Among 12 crystals of space group Cm, we look for one with a minimum direct gap of 0.671 eV ± 0.100 eV. Candidates are calculated one by one with r2SCAN+rVV10 in VASP. Structure relaxation had been done beforehand with r2SCAN. The following table gives the mean atomic mass, already known, for each candidate.

```
candidate     mean atomic mass (u)
Sc2Ge2Te3S2                     76
Al5GaAs2P4                      40
Sc3AlGa3N7                      34
YSc2AlN4                        33
Cd2PbTe2Se                     128
Sc2AlInN4                       36
Cd3Te2S                        104
Zr2HfTiO8                       45
CaNbVO6                         31
Cd2Pb3Te3Se2                   139
In4TeSe2S                       97
Hf2TiGeO8                       50
```

Earlier calculations on crystals of space group Cm show mean atomic masses and minimum direct gaps mostly moving in opposite directions: a higher mean atomic mass tends to come with a smaller minimum direct gap. The search relies on this.

The search starts with YSc2AlN4, which yields 1.714 eV. The value is too high. Moving to a higher mean atomic mass, we take Sc2Ge2Te3S2, whose mean atomic mass is 76 u, and obtain 0.877 eV. The last two results, joined by a straight line, point to a mean atomic mass of roughly 87 u. Among those left, In4TeSe2S is closest at 97 u, and its result is 0.679 eV. This is the crystal the search was looking for. It took three runs.